For W3Mo (Fm-3m), we searched for the biaxial strain in the (001) plane yielding an in-plane stress of 10.03 GPa within 1.00 GPa, with each run calculated at the optB88-vdW level in CP2K. Runs can be carried out only at -2, -1, +1 and +2 %, with no intermediate settings.

The search starts at -2 % with a result of -11.96 GPa. With the current value too low, the choice of the next setting follows from the fact that more stretching needs more tensile stress. Accordingly, +1 % is calculated next and yields 5.26 GPa. A straight line through the last two runs reaches the target at about +1.8 %. The nearest available setting is +2 %, which gives 10.14 GPa. Since this is within the tolerance, the search is complete after three runs.